To find at which pressure the lattice parameter c of CdAu2Pt2Ge (P-6m2) comes to 5.59 Å, within 0.01 Å, we ran calculations with PBE in SIESTA 5.4.2. Only the settings 0, 1.5, 3 and 4.5 GPa can be used for the calculations.

We start at 0 GPa, which gives 5.65 Å. So far the result is too high. It is known that pressure usually shortens the lattice parameters, and this points to 1.5 GPa as the next setting. That run gives 5.63 Å. A linear estimate from the last two runs puts the target at about 4.5 GPa. We run the nearest available setting, 4.5 GPa, and get 5.59 Å. That result is close enough to 5.59 Å, and the search stops.

The table below lists every run described above, in the order in which they were carried out.

```
pressure (GPa)  c (Å)
0                5.65
1.5              5.63
4.5              5.59
```